We look for the pressure that gives CeO2 (fluorite) a minimum direct gap of 4.708 eV, within 0.010 eV, using PBE0 calculations in VASP 6.6.1. These calculations start from structures that had already been relaxed with PBEsol. The available runs cover 0, 2.5, 5 and 10 GPa and nothing in between.

The first run, at 0 GPa, gives 4.509 eV.

With the first run at an extreme setting already falling short, the search can move in one direction only. It continues with 2.5 GPa and obtains 4.563 eV.

A linear estimate based on the last two runs lands at about 9.2 GPa, so the next run uses 10 GPa, the nearest available setting. It gives 4.708 eV.

This lies close enough to the target to end the search.